At which shear strain between [100] and [010] does the minimum direct gap of Zr3HfO8 (Pmm2) reach 4.081 eV, within 0.010 eV? rev-vdW-DF2 calculations in CP2K answer this. All calculations use structures previously relaxed with PBEsol. The accessible settings are limited to 0, +1.5, +3 and +4.5 %.

Starting at 0 %, the value is 4.225 eV. An extreme setting was tried first and returned a value above the target. The search continues on the one side left, with +3 %, which gives 4.078 eV. The result lies close enough to 4.081 eV, within the tolerance, and the search is complete. By interpolation, the setting for exactly 4.081 eV is about +2.94 %.